### Screening crystals of space group C2/m that contain tin by band gap

The target is a band gap of 0.9 eV, with a tolerance of 0.2 eV. We compute candidates from 13 crystals of space group C2/m that contain tin one after the other, using mBJ in VASP 6.6.1. A relaxation with r2SCAN precedes these calculations and fixes the structures. The mean atomic mass is already known for every candidate. The table lists it:

```
candidate   mean atomic mass (u)
ZrHfSn2S8                   63.6
Si6GeSnO16                  25.7
Sn8Se5S3                    90.0
Si3SnO8                     27.6
Al2Sn2O7                    36.7
Sn5PbTe6                   130.5
GeSnTe2                    111.6
Si3Sn2                      64.3
Hf3SnO8                     65.2
Ge3SnO8                     38.7
Ti3SnO8                     32.5
Zr3SnO8                     43.4
GeSn4PbTe6                 126.7
```

Among crystals of space group C2/m that contain tin, a higher mean atomic mass has mostly gone together with a smaller band gap in earlier results, and the search makes use of this.

Candidate one is Zr3SnO8, which yields 3.9 eV. Since the result is too high, we go to a higher mean atomic mass: GeSnTe2, at 111.6 u, gives 0.3 eV. A linear estimate from the last two results places the target near a mean atomic mass of 100.2 u. We take Sn8Se5S3, the closest remaining candidate at 90.0 u, and obtain 0.0 eV. The rule of thumb fails for Sn8Se5S3, so more than the mean atomic mass matters here. We go on with the search. Since the result is too low, we go to a lower mean atomic mass: Si3Sn2, at 64.3 u, gives 0.8 eV. The value meets the target of 0.9 eV within the tolerance, so this crystal is the one we want.